**Band gap across crystals of space group R3m: a search for a target value**

Which of 12 crystals of space group R3m has a band gap of 0.674 eV, within 0.050 eV? We calculate the band gap candidate by candidate with PBEsol in FLEUR. Before these calculations, we relax the crystal structures with r2SCAN.

Each candidate comes with a known mean atomic mass, as listed here:

```
candidate  mean atomic mass (u)
CrAgS2                       56
AlBP2                        25
Zn3AlInO6                    39
GaInSb2                     107
GaInAs2                      84
ZnAlSbS                      62
GaInP2                       62
Sc3AlInN5                    35
GeTe                        100
KNbO3                        36
InBAs2                       69
AlBSb2                       70
```

Among crystals of space group R3m, a higher mean atomic mass has mostly gone together with a smaller band gap in earlier results, and the search makes use of this.

We begin with AlBSb2 and find 0.000 eV.

To raise the result, we pick Zn3AlInO6, whose mean atomic mass is lower at 39 u. The calculation gives 1.327 eV.

A straight line through the two latest results points to a mean atomic mass near 54 u. Of the candidates left, CrAgS2 (56 u) fits best. It gives 0.655 eV.

This crystal is the one the search looks for, and the search ends after three runs.